### Target band gap for HfSi2SnO8 (Imm2): a scan over biaxial strain in the (001) plane

This search looks for the biaxial strain in the (001) plane that brings the band gap of HfSi2SnO8 (Imm2) to 4.872 eV. A deviation of up to 0.010 eV is accepted. All runs use HSE06@PBE in GPAW. Before these calculations, all structures had been relaxed with r2SCAN. Only the settings -0.8, 0, +0.8 and +1.6 % were available for the runs.

At +1.6 %, the calculation yields 4.752 eV.

Since the first setting lies at one end of the range, a result that is too low leaves only one side open. The search moves to 0 %. This run gives 4.843 eV.

The last two runs suggest, on a straight line, a setting of about -0.51 %. The closest available choice is -0.8 %, which gives 4.896 eV.

The settings -0.8 % and 0 % are neighbours, and their results bracket the target of 4.872 eV. Both results miss the tolerance. The closest result, 4.896 eV, comes from -0.8 %. Interpolating linearly between the two gives an estimate of about -0.44 %.